Finding the share of Ag replaced by Co at which Ag (fcc) reaches a chosen volume per atom

Using GPAW with PBEsol, several runs were made to find the share of Ag replaced by Co at which Ag (fcc) has a volume per atom of 15.1 Å³, allowing a difference of 0.3 Å³. No settings other than 0, 25, 50, 75 and 100 % can be used in the calculations.

The first run, at 0 %, gives 16.7 Å³. Since the first result was too high and it came from the setting at the very end of the range, the search had to move in the only direction left. This led to 50 %, which gave 13.7 Å³.

A linear estimate from the last two runs gives about 27 %. The next run is therefore made at 25 %, the nearest available setting, and gives 15.3 Å³. This result is close enough to the target of 15.1 Å³, and the search stops after three runs.